Search over strain along [111] under uniaxial stress for a wanted transverse strain of Ga3AlN4 (P-43m)

For Ga3AlN4 (P-43m), the strain along [111] under uniaxial stress was sought at which the transverse strain equalled 0.087 % to within 0.020 %. The runs used rSCAN in GPAW 26.7.0. The set of settings at which runs could be made was restricted to -1, -0.5, +0.5 and +1 %.

The search began at +1 %, which gave -0.187 %. At this point the result was too low. It is known that a crystal that is stretched in one direction usually shrinks across it. The search therefore moved to -0.5 %, which gave 0.098 %. This was within the tolerance of the target, and the search ended after two runs.